Finding the strain along [001] under uniaxial stress that gives Ca4As2O (I4/mmm) the mean nearest-neighbour distance we want

The question here is simple: which strain along [001] under uniaxial stress gives Ca4As2O (I4/mmm) a mean nearest-neighbour distance of 2.6023 Å, to within 0.0020 Å? We answer it step by step with MACE-MPA-0 calculations in MACE 0.3.16. You cannot pick any setting you like, though. A run can be carried out at -1, 0, +1 and +2 % only.

Our first calculation is at -1 %. The result is 2.5771 Å.

At the moment the value is too low. It helps to recall that stretching a crystal usually moves its atoms apart. Following this, we choose +1 %, and the result is 2.6033 Å.

The result is close enough to the target value of 2.6023 Å, so no further runs are needed.

For the record, interpolation between the runs puts exactly 2.6023 Å at about +0.92 %.